# Search over biaxial strain in the (0001) plane for a target maximum zone-centre phonon frequency without LO shift of WS2 (P6_3/mmc)

Calculations with PBE+D3(BJ) in the unnamed plane-wave code were used to find at which biaxial strain in the (0001) plane the maximum zone-centre phonon frequency without LO shift of WS2 (P6_3/mmc) came to 433 cm⁻¹, within 1 cm⁻¹. The calculations could be set up only at the following settings: -2, -1, 0, +1 and +2 %.

The search began at 0 %, which gave 438 cm⁻¹. The value was above the target. With only one run the direction was unknown, so a second run followed at +1 %, giving 433 cm⁻¹. Since this lay within the tolerance, the search was complete.